### Selecting the share of Na replaced by Ag for a given longitudinal speed of sound in NaLiS (half-Heusler)

This section seeks the share of Na replaced by Ag for which NaLiS (half-Heusler) attains a longitudinal speed of sound of 4.34 km/s, allowing a deviation of 0.04 km/s. The longitudinal speed of sound is calculated with PET-OMAD-S using UPET 0.3.1. Runs were possible at 0, 25, 50 and 75 % only, and the discussion below is confined to these settings.

As a starting point, the calculation at 0 % gives 5.78 km/s. An extreme setting was chosen for the first run, and the result exceeds the target. Consequently the search is confined to one side of the range. The next run, at 25 %, returns 4.47 km/s. The previous step brought the value closer to the target without reaching it. Continuing in the same direction, a run at 50 % yields 4.42 km/s. Linear estimation from the two latest runs suggests a setting of about 90 %. The nearest available choice, 75 %, is calculated next and yields 4.32 km/s. As this value is within the tolerance of the target, the search is concluded, having required four runs in total.

In summary, the complete sequence of runs is set out in the following table.

| share replaced (%) | longitudinal speed of sound (km/s) |
|---|---|
| 0 | 5.78 |
| 25 | 4.47 |
| 50 | 4.42 |
| 75 | 4.32 |